What we set out to find was the biaxial strain in the (0001) plane that brought the density of AlAg (WC type) to 7.228 g/cm³ within 0.010 g/cm³, using LDA calculations in VASP. Only the settings -1.6, -0.8, 0, +0.8 and +1.6 % are admissible for the calculations.

We started at 0 % and got 7.107 g/cm³. At this point the value was too low. We knew that stretching a crystal usually lowers its density, so we moved to −0.8 %, which gave 7.174 g/cm³. Joining the last two results with a straight line pointed to about −1.44 % for the target. The run at −1.6 %, the nearest available setting, gave 7.228 g/cm³. With 7.228 g/cm³ at −1.6 %, the target was met. That took three runs in total.